**Locating a chosen maximum atomic spin moment among films that contain chromium**

The goal is a crystal with a maximum atomic spin moment of 2.2 μB, within 0.1 μB. The candidates are 12 films that contain chromium. We compute them one after another with PBEsol in Quantum ESPRESSO 7.5.

Previous calculations provide the mean nearest-neighbour distance for all candidates. The table below collects them.

| candidate | crystal structure | film | mean nearest-neighbour distance (Å) |
|---|---|---|---|
| TaCrO4(100) | Cmmm | 9.7 Å | 1.9086 |
| CsCrCl3(100) | C2/m | 12.4 Å | 2.5959 |
| CrRu2Si(110) | Heusler | 4.1 Å | 2.4672 |
| NbCrO4(100) | I-4m2 | 5.8 Å | 1.8862 |
| TiCrN2(110) | P4/mmm | 6.2 Å | 2.0422 |
| YCrO4(001) | I4_1/a | 5.6 Å | 1.7869 |
| Cr2SbTe(11-20) | P-6m2 | 4.0 Å | 2.6616 |
| CrF2(010) | P2_1/c | 4.6 Å | 1.9654 |
| CrPdSb2(10-10) | – | 7 Å, Sb at the surface | 2.6719 |
| CrMoSi2(001) | P2_1 | 14.1 Å | 2.3917 |
| CrCuS2(11-20) | R3m | 5.2 Å | 2.2307 |
| CrAu3(111) | Cu3Au type | 7.0 Å | 2.8296 |

Previous results on films that contain chromium indicate that the maximum atomic spin moment is mostly larger where the mean nearest-neighbour distance is larger. The search relies on this trend.

Our first candidate, CrAu3(111), yields 3.8 μB.

This exceeds the target. The next candidate has a smaller mean nearest-neighbour distance. We choose CrCuS2(11-20), with 2.2307 Å, which yields 2.7 μB.

A straight line through the last two results puts the target at a mean nearest-neighbour distance of about 1.9585 Å. Among the remaining candidates, CrF2(010) comes nearest, at 1.9654 Å. It gives 3.0 μB.

CrF2(010) departs from the expected trend. Its result lies further from the target. Other factors besides the mean nearest-neighbour distance must matter. Since the value is above the target, we try YCrO4(001), with a smaller mean nearest-neighbour distance of 1.7869 Å. This gives 0.7 μB.

We draw a straight line through the last two results. It places the target near a mean nearest-neighbour distance of 1.9033 Å. The nearest remaining candidate, TaCrO4(100) at 1.9086 Å, gives 2.4 μB.

By a linear estimate, the target corresponds to a mean nearest-neighbour distance of about 1.8943 Å. NbCrO4(100), at 1.8862 Å, is the nearest remaining choice. It yields 2.2 μB.

It matches 2.2 μB within the tolerance. The search ends after six runs.